Calculations with PBEsol in SIESTA, carried out for one candidate at a time, are used to find which of 13 crystals of space group R3m has a minimum optical phonon frequency of 66.66 cm⁻¹ within 4.00 cm⁻¹.

The table below lists the mean nearest-neighbour distance of each candidate, taken from earlier calculations.

| candidate | mean nearest-neighbour distance (Å) |
|---|---|
| LiBTe2 | 2.34 |
| ZnAlAsS | 2.37 |
| In7As3P4 | 2.58 |
| MgCdS2 | 2.47 |
| SiPbC2 | 1.98 |
| In2AsN | 2.31 |
| ScInO3 | 2.08 |
| CoPdSeO | 2.06 |
| LiBSe2 | 2.11 |
| CoSnSb2 | 2.53 |
| In2SbAs | 2.70 |
| Cd2BiCl | 2.80 |
| LiBS2 | 1.98 |

Among crystals of space group R3m, a larger mean nearest-neighbour distance has in earlier results mostly gone together with a lower minimum optical phonon frequency, and the selection follows this relation.

The first candidate is LiBTe2, with a minimum optical phonon frequency of 24.87 cm⁻¹. A result below the target calls for a crystal with a smaller mean nearest-neighbour distance. The next candidate, CoPdSeO (2.06 Å), gives 99.17 cm⁻¹. By a linear estimate, the target corresponds to a mean nearest-neighbour distance of about 2.18 Å. LiBSe2, whose mean nearest-neighbour distance of 2.11 Å is nearest among the remaining candidates, yields 69.84 cm⁻¹. The result matches the target of 66.66 cm⁻¹ within the tolerance, so this is the crystal that was looked for.